# Crystals that contain tin: selection by formation energy

The formation energy of 12 crystals that contain tin is calculated one by one with r2SCAN+rVV10 (VASP) until one reaches -2.434 eV/atom within 0.090 eV/atom. Candidates with their volume per atom, as calculated before:

```
candidate,structure,volume per atom (Å³)
Sn2O3,R-3,16.8
MoSnTe4,P3m1,29.3
Ge2SnSb2Se6,R3m,25.9
SnP,R3m,26.7
GeSnTeSe,Pmc2_1,27.9
BaSnBr2O2,P4mm,21.9
Ge3Sn5O8,P4mm,15.8
NaScSn2O6,P4/mmm,12.5
NaLaSn2O6,P4/mmm,13.1
TiSn3SeS7,P3m1,22.7
NaYSn2O6,P4/mmm,12.7
TaSnSe2S2,P-3m1,22.6
```

Previous results for crystals that contain tin: larger volume per atom, mostly higher formation energy. Used to order the candidates.

Began with GeSnTeSe, which gives -0.237 eV/atom. Above target. The next candidate, NaYSn2O6, has a smaller volume per atom of 12.7 Å³ and returns -2.365 eV/atom. Accepted as the crystal looked for. Total: two runs.